### The pressure at which SrMnSn (P4/nmm) attains a chosen density

The aim here is to find the pressure at which SrMnSn (P4/nmm) has a density of 5.44 g/cm³ to within 0.02 g/cm³. We address this with CHGNet 0.3.0 in the chgnet package. Runs are available at 0, 0.5, 1, 1.5 and 2 GPa and at no other settings.

At 0 GPa, the starting point, the result is 5.11 g/cm³. The value so far is too low. Since pressure raises the density, the next run moved to 1 GPa, which gave 5.29 g/cm³. A straight line through the last two runs reaches the target at about 1.83 GPa. The nearest available setting is 2 GPa, which gives 5.43 g/cm³. This meets the target of 5.44 g/cm³ within the tolerance, which concludes the search.